Sought is the biaxial strain in the (010) plane at which WMoSi2Ge2 (Cm) has a volume per atom of 14.510 Å³, within 0.050 Å³. Calculations with PBEsol in GPAW are used. Runs are restricted to -1.2, 0, +1.2 and +2.4 %, and no other settings can be used.

At 0 %, a value of 14.120 Å³ is obtained.

It is known that stretching a crystal usually gives it more volume. With the current value too low, +1.2 % was therefore chosen next, and 14.368 Å³ was obtained.

A linear estimate from the last two runs puts the target near +1.9 %. At +2.4 %, the closest setting available, 14.613 Å³ is obtained.

The search ends without a match. The results for +1.2 % and +2.4 %, which are adjacent settings, bracket 14.510 Å³, yet both fall outside the tolerance. +2.4 % comes closest, at 14.613 Å³. Linear interpolation places the target at roughly +1.9 %.

The table below gives every run described above, in the sequence in which the runs were carried out.

| strain (%) | volume per atom (Å³) |
|---|---|
| 0 | 14.120 |
| 1.2 | 14.368 |
| 2.4 | 14.613 |